# A target maximum zone-centre phonon frequency without LO shift among elemental crystals

We search 9 elemental crystals for a maximum zone-centre phonon frequency without LO shift of 314.3 cm⁻¹, within 10.0 cm⁻¹, calculating one candidate after another with RPBE as implemented in VASP 6.6.1. From earlier calculations, we have the following values of mean nearest-neighbour distance for the candidates.

| candidate | structure | mean nearest-neighbour distance (Å) |
|---|---|---|
| C | diamond | 1.55 |
| Si | I4_1/amd | 2.50 |
| Cu | hcp | 2.60 |
| Ge | diamond | 2.52 |
| Li | hcp | 3.10 |
| Ag | hcp | 2.97 |
| Si | P6_3/mmc | 2.38 |
| Sn | diamond | 2.91 |
| Si | diamond | 2.38 |

The choice is guided by earlier results for elemental crystals: those whose mean nearest-neighbour distance is larger mostly have a maximum zone-centre phonon frequency without LO shift that is lower.

First up is Si (P6_3/mmc), which gives 494.0 cm⁻¹. Too high, so a larger mean nearest-neighbour distance is called for. The next choice is Cu, at 2.60 Å, and it yields 228.4 cm⁻¹. A straight line through the last two results puts the target at a mean nearest-neighbour distance of about 2.53 Å. Of the remaining candidates, Ge (2.52 Å) comes closest, and it gives 267.2 cm⁻¹. With the result below the target, we try Si (I4_1/amd), whose mean nearest-neighbour distance of 2.50 Å is smaller. Its result is 324.1 cm⁻¹. That makes it the crystal the search was after, and it ends after four runs.